### Picking one of the crystals of two elements by its elastic constant C12

Out of 13 crystals of two elements, which has an elastic constant C12 of 43.0 GPa, within 9.0 GPa? I computed candidates one after another with r2SCAN+rVV10 in VASP. Earlier calculations give the volume per atom of each candidate:

| candidate | volume per atom (Å³) |
|---|---|
| MoSi2 (P6_222) | 13.268 |
| Ag3Pd (P-6m2) | 16.404 |
| Al2Ru (I4/mmm) | 13.662 |
| ZnO (rock salt) | 9.697 |
| ZrSi (rock salt) | 19.595 |
| PtS2 (P6_3mc) | 19.326 |
| BN (WC type) | 5.863 |
| Ru3W (Cu3Au type) | 14.061 |
| BAs (P-6m2) | 18.568 |
| InN (zinc blende) | 15.547 |
| GeH (P-3m1) | 17.005 |
| PdBi2 (I4/mmm) | 24.713 |
| GaP (P-6m2) | 23.180 |

Going by past results for crystals of two elements, those with a larger volume per atom mostly show a lower elastic constant C12, and the candidate is chosen accordingly.

Starting with PtS2: 65.0 GPa. Too high. A larger volume per atom should help, so ZrSi (19.595 Å³) comes next and yields 41.9 GPa. It matches 43.0 GPa, which ends the search after two runs.